Biaxial strain in the (110) plane as a handle on the density of AlCu3 (Fm-3m)

The goal is a density of 7.32 g/cm³, within 0.01 g/cm³, for AlCu3 (Fm-3m). The setting to adjust is the biaxial strain in the (110) plane, and each run uses r2SCAN in VASP. You may choose from -1.5, -0.75, 0, +0.75 and +1.5 %, and no other settings are possible.

The search begins at 0 %, which gives 7.47 g/cm³. So far the result is too high, and it is known that stretching a crystal usually lowers its density. The search therefore continues with +1.5 % and obtains 7.32 g/cm³. This result lies within the tolerance, and the search ends here.